# Adjustment of the transverse strain of Al4In3As4P3 (R3m) by strain along [0001] under uniaxial stress

This entry records the search for the strain along [0001] under uniaxial stress at which the transverse strain of Al4In3As4P3 (R3m) reaches -0.35 %, within 0.04 %. Each run is a PBEsol calculation performed in the unnamed code. Calculations are available only at the following settings: -1.6, -0.8, +0.8 and +1.6 %.

At -1.6 %, the initial calculation yields 0.38 %. So far the result is too high. It is known that a crystal that is stretched in one direction usually shrinks across it. The search therefore moves to -0.8 %, which yields 0.19 %. A straight line through the last two runs reaches the target at about +1.47 %. The nearest available setting is +1.6 %, which gives -0.35 %. This is close enough to the target of -0.35 % to satisfy the tolerance. The search therefore ends, having required three runs.